### Target defect formation energy within hydrogen interstitials in crystals that contain oxygen

The target is a defect formation energy of 1.13 eV, within 0.09 eV. The candidates are 8 hydrogen interstitials in crystals that contain oxygen. One candidate at a time is calculated with PET-OMat-S in UPET 0.3.1.

The following table shows the maximum shift of a host atom for each candidate. The values come from earlier calculations.

```
candidate  crystal structure                            defect  max. shift of a host atom (Å)
BaSrTi2O6               P4mm  H interstitial, cell of 31 atoms                          0.247
SiO2                P4_2/mnm  H interstitial, cell of 25 atoms                          0.179
TiO2                    Pnma  H interstitial, cell of 25 atoms                          0.034
Al3GaO6                   Pm  H interstitial, cell of 31 atoms                          0.492
ZrHfTi2O8                 P2  H interstitial, cell of 37 atoms                          0.402
In2CdO4               spinel  H interstitial, cell of 29 atoms                          0.442
Mg3B2O6                 Pnnm  H interstitial, cell of 45 atoms                          0.322
BaTiO3                  P4mm  H interstitial, cell of 41 atoms                          0.200
```

Among hydrogen interstitials in crystals that contain oxygen, a larger maximum shift of a host atom mostly goes with a lower defect formation energy. This rule comes from earlier results. It is used to pick the next candidate.

The calculation for the H interstitial in SiO2 comes first. Its defect formation energy is 2.76 eV. The target is lower. Hence the H interstitial in ZrHfTi2O8 is tried, whose maximum shift of a host atom is larger at 0.402 Å. Its value is 0.22 eV. The linear estimate from the last two results is a maximum shift of a host atom of roughly 0.322 Å. The H interstitial in Mg3B2O6, with 0.322 Å, is the closest of those left, and its result is 1.73 eV. The search ends without a match. The results so far and the rule that guided the search place the wanted maximum shift of a host atom between 0.322 Å and 0.402 Å. No untried candidate has a maximum shift of a host atom in that range. The closest result was that of the H interstitial in Mg3B2O6, at 1.73 eV.